This section searches for the biaxial strain in the (0001) plane that gives GeSnSeS (R3m) a density of 5.626 g/cm³, with a tolerance of 0.009 g/cm³. All runs use PBEsol, as implemented in GPAW 26.7.0. Calculations are available only at -2, -1, 0, +1 and +2 %.

The search begins at 0 %, with a result of 5.530 g/cm³.

So far the value is too low. The next setting, −1 %, is chosen on the side indicated by the fact that stretching a crystal usually lowers its density, and it gives 5.581 g/cm³.

From a linear estimate through the last two points, the target lies at about −1.9 %. The run at the nearest available setting, −2 %, gives 5.625 g/cm³.

The target value 5.626 g/cm³ is reached within the tolerance, which ends the search.